## Determination of the pressure yielding a specified lattice parameter a for SrS (rock salt)

A lattice parameter a of 5.92 Å, within 0.01 Å, was sought for SrS (rock salt) by varying the pressure. All runs were performed with PBE in GPAW. No settings other than 0, 2, 4, 6 and 8 GPa can be used in the calculations.

At 6 GPa, the first calculation yielded 5.87 Å. The result up to this point was too low. This, together with the fact that pressure usually shortens the lattice parameters, led to 2 GPa being calculated next, and 5.99 Å was obtained. A linear estimate from the last two runs places the target near 4.3 GPa. The run was made at 4 GPa, the closest setting available, and gave 5.92 Å. This result is within the tolerance, so the search was concluded.